Picking one of the crystals that contain lanthanum by its volume per atom

We have 10 crystals that contain lanthanum. We want one with a volume per atom of 15.9 Å³, give or take 0.6 Å³. Each candidate is calculated separately with r2SCAN in VASP. Each candidate has a known mean atomic mass. The following table lists them.

```
candidate           mean atomic mass (u)
LaAl2SbO6 (P4/mmm)                  41.1
La5Sn3 (P6_3/mcm)                  131.3
LaCu5 (P6/mmm)                      76.1
LaPd2 (P6/mmm)                     117.2
LaYH2O4 (P-1)                       36.7
La2Zn6Ge2Sn (Amm2)                  84.9
LaTa2AlS8 (C2)                      65.4
LaAl2BiO6 (I-42m)                   49.8
La2CuAu (P4/mmm)                   134.6
LaTi2O6 (I-42m)                     36.7
```

Here is a useful pattern from earlier results. Among crystals that contain lanthanum, the volume per atom is mostly larger when the mean atomic mass is higher. This guides the search. Our first choice is LaTi2O6. For it we obtain 12.8 Å³. This falls short of the target. Next we look for a higher mean atomic mass. We take LaAl2BiO6, whose mean atomic mass is 49.8 u. It yields 10.8 Å³. Here the rule of thumb fails. LaAl2BiO6 moved us away from the target. The mean atomic mass does not explain everything. We continue. As the result lies below the target, LaCu5 is chosen next for its higher mean atomic mass of 76.1 u. It yields 15.6 Å³. Here we have found the crystal we were looking for. No more candidates need checking.